### Strain along [1-100] under uniaxial stress as a control on the volume per atom of GaN (wurtzite)

For GaN (wurtzite), the question is which strain along [1-100] under uniaxial stress yields a volume per atom of 11.246 Å³ within 0.010 Å³. Calculations with PBEsol, carried out in Quantum ESPRESSO, provide the answer. No settings other than -2.4, -1.2, 0, +1.2 and +2.4 % were considered in the runs.

The search opens with a run at +2.4 %, which gives 11.519 Å³. The current value is too high, and the physics offers a clear guide here: stretching a crystal usually gives it more volume. Following this, the search turns to 0 %, where the value is 11.379 Å³. Fitting a straight line to the last two results gives an estimate of about −2.3 %. The nearest available choice is −2.4 %, where the calculation returns 11.242 Å³. The value falls within the tolerance, and the search stops here, having used three runs.